For In2CO (R-3m), the strain along [0001] under uniaxial stress yielding a Fermi velocity of 5.026 ×10⁵ m/s to within 0.004 ×10⁵ m/s is sought. PBE calculations with SIESTA are used for this purpose. No settings other than -2.4, -1.6, -0.8 and 0 % were available for the calculations.

The first run, at 0 %, gives 5.065 ×10⁵ m/s.

The value from the first run at an extreme setting was found to be too high, which left settings on one side only. -1.6 % was taken next and gave 5.027 ×10⁵ m/s.

This result is within the tolerance, so the search was concluded.